In search of the right pressure: the band gap of Na3Y3Se5S (Cm)

For Na3Y3Se5S (Cm), I searched for the pressure that sets its band gap to 1.766 eV, within 0.008 eV, using optB88-vdW in CP2K 2026.2. The atomic positions and cells had been relaxed with r2SCAN before I ran these calculations. The settings available to me were limited to 0, 1, 2 and 4 GPa.

The first calculation, at 0 GPa, comes out at 1.932 eV. At the edge of the available range, the first setting gives a value above the target. The search is thus restricted to one side. Setting 2 GPa is tried next and yields 1.844 eV. The linear estimate from the last two runs is about 3.8 GPa. The nearest setting I can use is 4 GPa, which gives 1.764 eV. Since this is within the tolerance, there was no need for another run.